### The density of GeBi2Sb2Te7 (P3m1) as a function of biaxial strain in the (0001) plane: locating the target

For GeBi2Sb2Te7 (P3m1), we are looking for the biaxial strain in the (0001) plane that gives a density of 6.57 g/cm³ within 0.01 g/cm³. Each run is an optB88-vdW calculation in CP2K. Runs are only possible at -2.4, -1.6, -0.8 and 0 %.

Starting from 0 %, we get 6.53 g/cm³. Our current value is too low, and stretching a crystal usually lowers its density. That tells us which side to search, so the next setting was -1.6 %, giving 6.62 g/cm³.

A linear estimate from the last two runs points to about -0.71 %. The nearest available setting is -0.8 %, and it gives 6.57 g/cm³. That is within the tolerance, so the search ends here after three runs.